Which biaxial strain in the (10-10) plane brings the volume per atom of ZrHfNbN3 (P3m1) to 11.88 Å³, give or take 0.03 Å³? The answer comes from PBE calculations in the unnamed plane-wave code. At present, the runs are limited to 0, +1.2, +2.4 and +3.6 %.

Starting at 0 % gives a value of 11.55 Å³.

It is known that stretching a crystal usually gives it more volume. With the current value too low, the next setting is +2.4 %, and it gives 11.88 Å³. With the target of 11.88 Å³ met within the tolerance, the search ends.